The task is to find the number of layers at which SnS2 (CdI2 type) has a minimum direct gap of 1.78 eV, within 0.01 eV, using PBE+D3 calculations in CP2K. The search is confined to 1, 2, 3 and 5 layers, as these are the only settings at which runs can be made.

The first run, at 3 layers, gives 1.67 eV. That is too low, and one run does not show which way to go, so a second run is made at 1 layer. It gives 1.78 eV. That is within the tolerance, so the search ends after two runs.